Question: which of 12 films that contain strontium reaches a surface energy of 2.28 J/m², within 0.04 J/m²? I compute candidates one by one using PBEsol in Quantum ESPRESSO.

The table below lists the mean nearest-neighbour distance of every candidate, taken from earlier calculations.

| candidate | crystal structure | film | mean nearest-neighbour distance (Å) |
|---|---|---|---|
| SrO(110) | rock salt | 3.6 Å | 2.281 |
| SrB6(311) | Pm-3m | 3.8 Å | 1.802 |
| SrCo2P2(101) | I4/mmm | 10.6 Å | 2.328 |
| K5Sr2As3(100) | I4/mmm | 5.4 Å | 3.184 |
| SrSnP(110) | P4/nmm | 9.2 Å | 2.631 |
| SrSO3(010) | P2_1/m | 5.3 Å | 1.724 |
| SrMgO2(001) | Pnma | 5.4 Å | 2.020 |
| Sr2ZrTiO6(100) | I4/m | 5.6 Å | 2.003 |
| SrSi2(001) | P4_332 | 8.1 Å | 2.622 |
| SrCaF4(11-20) | R-3m | 4.0 Å | 2.264 |
| BaSr(010) | Cmmm | 6.7 Å | 4.004 |
| Sr2CuO4(001) | I4/mmm | 12.2 Å | 2.080 |

Within films that contain strontium, earlier results link a larger mean nearest-neighbour distance to a lower surface energy in most cases. I let this steer the search. The search begins with BaSr(010), with a surface energy of 0.38 J/m². Below the target, so the next candidate should have a smaller mean nearest-neighbour distance. SrB6(311), at 1.802 Å, gives 2.26 J/m². This crystal meets the target, which ends the search after two runs.